**Biaxial strain in the (0001) plane needed for a chosen volume per atom in SiO2 (P3_121)**

At which biaxial strain in the (0001) plane does the volume per atom of SiO2 (P3_121) reach 13.21 Å³, within 0.03 Å³? We answer this with PET-OMAD-S calculations in UPET. We can only run the calculations at 0, +0.75, +1.5 and +2.25 %.

Starting at 0 % yields 12.89 Å³. The current value is too low, and stretching a crystal usually gives it more volume. We therefore try +1.5 % and get 13.23 Å³. The value is close enough. The search ends after two runs. An interpolation between runs puts exactly 13.21 Å³ at about +1.412 %.